Using PBEsol in VASP, we calculate the minimum optical phonon frequency of 14 crystals of space group P-43m one by one until one comes within 8 cm⁻¹ of 213 cm⁻¹.

Here is the bulk modulus of each candidate, taken from earlier calculations.

| candidate | bulk modulus (GPa) |
|---|---|
| Na2Cd3Te4 | 29.48 |
| Zn3CdSe4 | 60.90 |
| Al3InAs4 | 67.96 |
| Y3GaN4 | 125.48 |
| Cu3AgBr4 | 49.34 |
| Mg4TiN4 | 134.09 |
| Si3SnC4 | 196.32 |
| Na3LiBr4 | 15.88 |
| Rb4TiSe4 | 15.30 |
| In3BSb4 | 51.58 |
| Ga4Sb3P | 57.54 |
| Mg3ZnO4 | 127.28 |
| Al3BN4 | 231.97 |
| Mg4TeSe3 | 44.61 |

To choose among the candidates, we lean on earlier results for crystals of space group P-43m. In those, a higher bulk modulus mostly came with a higher minimum optical phonon frequency.

We start with Na3LiBr4, which gives 33 cm⁻¹.

To bring the value up, we choose a crystal with a higher bulk modulus, namely Mg4TiN4 (134.09 GPa). The result is 199 cm⁻¹.

The result is below the target, so we move to a higher bulk modulus and try Si3SnC4, at 196.32 GPa. It gives 217 cm⁻¹.

The result falls inside the tolerance, so this crystal is the one we were after.